We search 9 crystals that contain zinc for a minimum direct gap of 1.884 eV within 0.010 eV. The minimum direct gap of each candidate is calculated separately with r2SCAN+D4 in the unnamed code. Earlier calculations provide the mean nearest-neighbour distance for every candidate. The following table collects these values.

| candidate | mean nearest-neighbour distance (Å) |
|---|---|
| Mg2Zn3Te5 (R3m) | 2.6741 |
| Zn2GaIn3O8 (R-3m) | 2.0338 |
| ZnSe (P6_3mc) | 2.4436 |
| Zn3Cd2SeS4 (I-4m2) | 2.4078 |
| Zn3CdS4 (P3m1) | 2.3462 |
| Zn4SeS3 (P3m1) | 2.3380 |
| ZnTe (zinc blende) | 2.6361 |
| ZnCd5Te4Se2 (P3m1) | 2.7023 |
| Mg3Zn2CdTe6 (P31m) | 2.7038 |

Among crystals that contain zinc, a larger mean nearest-neighbour distance mostly goes with a smaller minimum direct gap. This is known from earlier results. We use it to choose the next candidate.

The first candidate is ZnSe, with a minimum direct gap of 1.927 eV. The result is above the target. A larger mean nearest-neighbour distance is chosen next: Mg2Zn3Te5, with 2.6741 Å, which gives 1.967 eV. Mg2Zn3Te5 does not follow the rule of thumb, as its result moved away from the target. Other factors besides the mean nearest-neighbour distance play a role. Since the value is too high, Mg3Zn2CdTe6 is taken next for its larger mean nearest-neighbour distance of 2.7038 Å. The result is 1.890 eV. The crystal therefore meets the target. No further candidates were examined.